Which strain along [001] under uniaxial stress sets the volume per atom of In2AsP (P-4m2) to a given value

Target: volume per atom of In2AsP (P-4m2) equal to 26.51 Å³ within 0.01 Å³, varying strain along [001] under uniaxial stress. Method LDA, code SIESTA. There are no runs outside 0, +0.75, +1.5 and +2.25 %, so intermediate settings cannot be checked.

The initial calculation at 0 % gives 26.45 Å³.

Current result: too low. Stretching a crystal usually gives it more volume, so the correction points one way, and +0.75 % is the next run. It gives 26.51 Å³. That is close enough to 26.51 Å³ to be within the tolerance, so no further runs are needed.